The aim is to find which of 9 crystals of space group R-3m has a Young's modulus of 432 GPa, within 8 GPa. The Young's modulus is calculated with PBE in the unnamed plane-wave code, one candidate at a time. The table below lists the mean nearest-neighbour distance of each candidate, taken from earlier calculations.

```
candidate   mean nearest-neighbour distance (Å)
SiGe                                      2.416
KBiTe2                                    3.283
NaBiTe2                                   3.201
ZrGeN2                                    2.301
Mg2AlIn3S8                                2.501
FeO                                       2.145
Ga3In2N5                                  2.197
HfTi4N5                                   2.148
LiBiTe2                                   3.080
```

In earlier results for crystals of space group R-3m, those with a larger mean nearest-neighbour distance mostly had a lower Young's modulus. The search relies on this trend when choosing candidates.

1. The search begins with Mg2AlIn3S8, and the calculation gives 71 GPa.
2. The result lies below the target, so the search turns to HfTi4N5, whose mean nearest-neighbour distance of 2.148 Å is smaller. Its calculated value is 436 GPa.

Since this result is within the tolerance of the target value, the search among the candidates is complete.